Target: minimum direct gap of 1.18 eV (tolerance 0.08 eV). Candidates: 13 crystals that contain phosphorus. Method: LDA, CP2K, one candidate per run. All structures had been relaxed beforehand using PBE+D3(BJ). The following table lists the known mean atomic mass of each candidate.

```
candidate    structure  mean atomic mass (u)
AlB7P8            Imm2                  21.9
NiPS3             C2/m                  37.2
SbPN2Cl4            Cm                  40.3
BiPN2Cl4            Cm                  51.2
B4PN3             Pmm2                  14.5
CdPTe3            C2/m                 105.2
B2PN              Pmm2                  16.7
B4PN3             Imm2                  14.5
AsPN2Cl4            Cm                  34.5
VInP2Br2            Pm                  64.6
Ga4PN3            Imm2                  44.0
In2B4P3N3         Amm2                  34.0
Si3Ge3As2P4         Cm                  48.0
```

For crystals that contain phosphorus, earlier results indicate that the minimum direct gap is mostly smaller where the mean atomic mass is higher. Candidates are selected accordingly.

1. The first candidate is Si3Ge3As2P4. Its minimum direct gap is 0.51 eV.
2. This is too low, so a crystal with a lower mean atomic mass is next: AlB7P8, with 21.9 u. It gives 0.70 eV.
3. Since the value is below the target, B4PN3 (Pmm2) is chosen for its lower mean atomic mass (14.5 u). Result: 1.23 eV.

This is the crystal being searched for, and the search ends.